Runs with TPSS in Quantum ESPRESSO were made to find the biaxial strain in the (0001) plane at which BN (P6_3/mmc) had a band gap of 3.416 eV, within 0.020 eV. Before these calculations, the structures had been relaxed with rev-vdW-DF2. Runs were possible only at the following settings: -1.5, 0, +1.5 and +3 %.

Starting at -1.5 %, the calculated value was 3.798 eV.

A value that was too high came from the first run, which had used the setting at the end of the range. The search therefore continued with 0 % on the only side left, and this run gave 3.671 eV.

The last two runs, joined by a straight line, pointed to about +3.0 %. At +3 %, the closest available setting, the result was 3.422 eV.

This value was accepted as within the tolerance, which ended the search.